**The density across crystals of space group P4/mmm: looking for a given value**

There are 10 crystals of space group P4/mmm to choose from. The target is a density of 8.73 g/cm³, with a tolerance of 0.20 g/cm³. The candidates are calculated one after another with PET-OMat-S in UPET 0.3.1.

For all candidates, the mean atomic mass is already available. The following table lists it.

| candidate | mean atomic mass (u) |
|---|---|
| CuAg2Rh | 95.5 |
| Al5RhW2 | 75.7 |
| TaAl | 104.0 |
| Co3Pt2W5 | 148.6 |
| VClF2 | 31.1 |
| LaLuN2 | 85.5 |
| Sr2MnHgO4 | 61.8 |
| Ba2ZrPbO6 | 66.9 |
| ScInN2 | 46.9 |
| GdBi2IO4 | 95.8 |

Earlier results for crystals of space group P4/mmm show a trend. Those with a higher mean atomic mass mostly have a higher density. We use this to guide the choice. For the first run, I chose Ba2ZrPbO6. Its calculated density is 7.05 g/cm³. This is too low. The next choice is LaLuN2, which has a higher mean atomic mass of 85.5 u. Its result is 8.76 g/cm³. The result lies within the tolerance. This crystal is the answer, found after two runs.